The goal is an in-plane stress of −4.5 GPa for Si3Ge (P-4m2), with a tolerance of 0.6 GPa, and the setting we vary is the biaxial strain in the (100) plane. Each run is a PBE calculation in VASP. Runs exist for -3, -1.5, +1.5 and +3 %. Those are the only settings we can pick from.

At −1.5 %, the first calculation comes out at −2.9 GPa.

The value so far is too high. We know that more stretching needs more tensile stress, so the next setting should lie on the side that corrects this. That points to −3 %, which gives −6.0 GPa.

Here we run out of settings. The target, −4.5 GPa, falls between the results for −3 % and −1.5 %, which sit next to each other in the list, yet both miss the tolerance. The nearest is −3 % with −6.0 GPa, and a linear estimate between them puts the target at roughly −2.3 %.